For V3Co (Pm-3n), runs with r2SCAN+rVV10 in the unnamed plane-wave code were used to locate the biaxial strain in the (110) plane that gives an in-plane stress of 7.31 GPa ± 0.80 GPa. The search is restricted to the computed settings, namely -2, -1, +1 and +2 %.

The search begins at +1 %, where the result is 4.04 GPa.

As more stretching needs more tensile stress, and the value obtained so far was too low, the search continued with +2 %. The result was 7.75 GPa.

As the result falls within the tolerance, the search is complete.